The task is to find the biaxial strain in the (100) plane at which PtIrSi2 (P2_1/m) has a density of 12.65 g/cm³, within 0.03 g/cm³. Calculations with PET-MAD-S 1.6, run in UPET 0.3.1, provide the answer. The available runs cover -1.5, -0.75, 0, +0.75 and +1.5 % and nothing in between.

The first run, at +0.75 %, gives 12.35 g/cm³. It is known that stretching a crystal usually lowers its density. With the current value too low, the search moves to 0 % and obtains 12.49 g/cm³. A linear estimate from the last two results points to about −0.86 %. We run the nearest available setting, −0.75 %, and get 12.63 g/cm³. This lies close enough to the target to end the search.

All of the runs discussed above are gathered here in the order they were performed.

| strain (%) | density (g/cm³) |
|---|---|
| 0.75 | 12.35 |
| 0 | 12.49 |
| −0.75 | 12.63 |